Among 14 crystals that contain copper, one is sought whose formation energy is -0.68 eV/atom, within 0.04 eV/atom. Each candidate is calculated in turn, using r2SCAN in the unnamed code. The mean atomic mass is already known for all candidates. It is given in the table below.

| candidate | mean atomic mass (u) |
|---|---|
| MgCuSn (half-Heusler) | 68.85 |
| Cu5SbAsO10 (P1) | 39.67 |
| Co2CuBiO4 (C2/m) | 56.80 |
| Zn2CuPd (P4/mmm) | 75.18 |
| CdCuAgSnSe4 (I-4) | 89.80 |
| TaCu3Se2S2 (Cmm2) | 74.21 |
| CdCu2SiO4 (Ama2) | 41.45 |
| Ti3Cu (Pm-3n) | 51.79 |
| CuIr2W (P4/mmm) | 157.96 |
| Cu3Au5Sn8 (C2/m) | 132.82 |
| BaCuSn3 (I4mm) | 111.40 |
| CaCu2SiSeS3 (Cm) | 46.30 |
| Cu2Au (CdI2 type) | 108.02 |
| NiCu3 (P4/mmm) | 62.33 |

Earlier work on crystals that contain copper gives a rule. A higher mean atomic mass mostly means a higher formation energy. The search follows this rule.

The search starts with BaCuSn3. It gives -0.42 eV/atom. The result is too high. The next candidate is CdCuAgSnSe4, with a lower mean atomic mass of 89.80 u. It gives -0.43 eV/atom. The value is too high. So the search moves to a lower mean atomic mass. The next candidate is TaCu3Se2S2 (74.21 u), which gives -0.67 eV/atom. That matches the target. No further crystal needs to be checked.